## The strain along [001] under uniaxial stress that gives YAlO3 (Imma) a chosen minimum direct gap

At which strain along [001] under uniaxial stress does YAlO3 (Imma) have a minimum direct gap of 6.36 eV, to within 0.01 eV? We address this with HSE06@PBE calculations in GPAW. The geometries used here come from an earlier relaxation with PBEsol. The set of possible settings was limited to -0.75, 0, +0.75 and +1.5 %.

A first calculation at 0 % returns 6.30 eV. The value falls short of the target. A second run at −0.75 % is needed to find the direction. It yields 6.36 eV. The tolerance is met, and the search stops after two runs.